### Selecting among crystals that contain indium by mean nearest-neighbour distance

This section identifies which of 14 crystals that contain indium reaches a mean nearest-neighbour distance of 2.57 Å to within 0.01 Å. Each candidate is calculated in turn with rev-vdW-DF2 in VASP. Below, each candidate is listed with its known mean atomic mass.

| candidate | mean atomic mass (u) |
|---|---|
| InTe (R-3m) | 121.21 |
| In2Se3 (R-3m) | 93.31 |
| GaInAsCl (P3m1) | 73.73 |
| TaInSe4 (P-6m2) | 101.94 |
| GaIn7WSe7 (P3m1) | 100.63 |
| GaInTe2 (I4/mcm) | 109.94 |
| In2Se3 (R3m) | 93.31 |
| GaInAsI (P-6m2) | 96.59 |
| GaIn3Se3S (Cm) | 85.39 |
| In2PI (P-6m2) | 96.88 |
| InFePI (P4mm) | 82.13 |
| InGe2BiS5 (P3m1) | 69.93 |
| ScInSe3 (P3m1) | 79.34 |
| InPbH2N (P-6m2) | 67.61 |

The choice of candidates follows a trend from earlier results for crystals that contain indium: a higher mean atomic mass mostly comes with a larger mean nearest-neighbour distance.

1. In2Se3 (R3m) is calculated first and gives a mean nearest-neighbour distance of 2.62 Å.
2. This is above the target, so a crystal with a lower mean atomic mass is next: GaIn3Se3S, with 85.39 u. It gives 2.56 Å.

This crystal is therefore the one sought, found after two runs.